The search looks for the share of Zn replaced by Cd that brings the lattice parameter b of Zn4SeS3 (Amm2) to 8.28 Å within 0.03 Å, using PBE calculations in the unnamed plane-wave code. Only the settings 0, 25, 50, 75 and 100 % are available for runs.

The search starts at 100 % with a result of 8.48 Å.
The first run used an end of the available range and gave a value above the target. Only settings on one side remain, so 50 % is run next. It gives 8.12 Å.
A straight line through the last two runs reaches the target at about 72 %. The nearest available setting, 75 %, gives 8.29 Å.
This meets the target 8.28 Å within the tolerance. The search ends here, after three runs.

The complete list of runs, in chronological order, is as follows.

```
share replaced (%),b (Å)
100,8.48
50,8.12
75,8.29
```